Search over strain along [001] under uniaxial stress for a target mean nearest-neighbour distance in ScTaO4 (P2/c)

The question for this part of the work was at what strain along [001] under uniaxial stress the mean nearest-neighbour distance of ScTaO4 (P2/c) comes to 1.978 Å, within 0.001 Å. We answered it with SevenNet-l3i5 calculations in SevenNet 0.13.0. The set of settings we were able to run comprises -1.5, 0, +1.5 and +3 % and nothing else.

The first run, at 0 %, gave 1.968 Å.

The value obtained so far was too low, and since stretching a crystal usually moves its atoms apart, the search moved to +3 %, which gave 1.978 Å.

This lies within the tolerance, so the search ended here after two runs.